Calculations with PBEsol in GPAW were used to find the biaxial strain in the (0001) plane giving TiCdAsP (R3m) a volume per atom of 24.075 Å³, within 0.020 Å³. Only the settings -2, -1, 0, +1 and +2 % were available for the runs.

The search began at +2 %, which gave 24.264 Å³. So far the value had been too high. It is known that stretching a crystal usually gives it more volume. On that basis 0 % was chosen next, and it gave 24.069 Å³. The result fell within the tolerance, and no further runs were needed.